# Dependence of the band gap of Mo2TeSe3 (Pmm2) on biaxial strain in the (010) plane

For Mo2TeSe3 (Pmm2), we seek the biaxial strain in the (010) plane at which the band gap comes to 0.54 eV within 0.03 eV, using GLLB-SC calculations in GPAW. Geometries come from a separate, earlier relaxation with PBE+D3(BJ). Calculations are available only at -2.25, -1.5, -0.75 and 0 %, so the answer must be chosen from these settings.

In the first run, at 0 %, the value obtained is 1.12 eV. The opening run, at the outermost setting, returned a value that is too high. The remaining candidates all lie on one side of it, so -0.75 % follows, with a result of 0.93 eV. From a linear estimate based on the last two runs, the target should lie near -2.29 %. The run at -2.25 %, the nearest available setting, gives 0.54 eV. With this result inside the tolerance, the search stops.

A complete list of the runs, in the order they were made, appears in the table below.

| strain (%) | band gap (eV) |
|---|---|
| 0 | 1.12 |
| -0.75 | 0.93 |
| -2.25 | 0.54 |